# Finding a crystal with a given defect formation energy among potassium vacancies

This section identifies which of 13 potassium vacancies has a defect formation energy of 4.00 eV, within 0.20 eV. We calculated candidates one by one with PBEsol in VASP 6.6.1.

We list below the outward shift of the neighbours of each candidate. The values come from earlier calculations.

| candidate | crystal structure | defect | mean outward shift of neighbours (Å) |
|---|---|---|---|
| KGa3 | I-4m2 | K vacancy (16-fold site), cell of 23 atoms | −0.072 |
| KH2Br3O | Pc | K vacancy, cell of 27 atoms | 0.098 |
| K3Ca2SbO6 | Fddd | K vacancy (site 2 of 2), cell of 23 atoms | 0.051 |
| K3TaO8 | I-42m | K vacancy (4-fold site), cell of 23 atoms | 0.027 |
| CsKIBr | Pmm2 | K vacancy, +1% biaxial strain in the (100) plane, cell of 31 atoms | 0.261 |
| K2Sn2O3 | I2_13 | K vacancy, cell of 27 atoms | 0.150 |
| KNiPS4 | P4_2/mnm | K vacancy, cell of 27 atoms | −0.005 |
| RbKSn2O3 | R-3m | K vacancy, cell of 27 atoms | 0.174 |
| K4Br2O | I4/mmm | K vacancy (14-fold site), cell of 34 atoms | 0.109 |
| KCdSb | P4/nmm | K vacancy, cell of 23 atoms | −0.030 |
| K2V2MnO7 | P-42_1m | K vacancy, cell of 23 atoms | 0.217 |
| K | bcc | K vacancy, cell of 31 atoms | −0.241 |
| CsKNiF6 | F-43m | K vacancy, cell of 35 atoms | 0.151 |

Among potassium vacancies, a larger outward shift of the neighbours mostly goes with a higher defect formation energy, according to earlier results. This trend guided the search.

The K vacancy in RbKSn2O3 was calculated first. It gives 2.57 eV. The value is too low. The next candidate, the K vacancy in CsKIBr, has a larger outward shift of the neighbours of 0.261 Å and gives 4.15 eV. This crystal meets the target of 4.00 eV, and the search ends.